**Finding a crystal of the desired band gap among crystals that contain aluminium**

In this section, 11 crystals that contain aluminium were searched for one with a band gap of 2.34 eV to within 0.10 eV. The runs were made one after another with LDA in CP2K 2026.2. The atomic positions and cells had been relaxed with rev-vdW-DF2 before the present calculations were made. Before the search, the mean atomic mass of every candidate was available. These values are listed in the table that follows.

\begin{tabular}{lrr}
\hline
candidate & structure & mean atomic mass (u) \\
\hline
AlBN2 & Cmm2 & 16 \\
AlBAs2 & P3m1 & 47 \\
AlB2N3 & P-3m1 & 15 \\
AlGaSbN & R3m & 58 \\
AlB2P3 & Cmcm & 24 \\
ScAlB2N4 & P3m1 & 19 \\
Al4B2Sb3N3 & P3m1 & 45 \\
AlBN2 & C2/m & 16 \\
Al4B2P3N3 & P3m1 & 22 \\
AlBN2 & Pmma & 16 \\
Al3B3PN5 & P-6m2 & 18 \\
\hline
\end{tabular}

Earlier results for crystals that contain aluminium had shown that those with a higher mean atomic mass mostly had a smaller band gap, and this guided the choice. The first crystal calculated was ScAlB2N4. Its band gap came out at 1.10 eV. The result fell short of the target, and a candidate with a lower mean atomic mass was chosen, AlBN2 (Cmm2) at 16 u. This gave 2.29 eV. It was thus the crystal that had been looked for, with a result matching the target of 2.34 eV.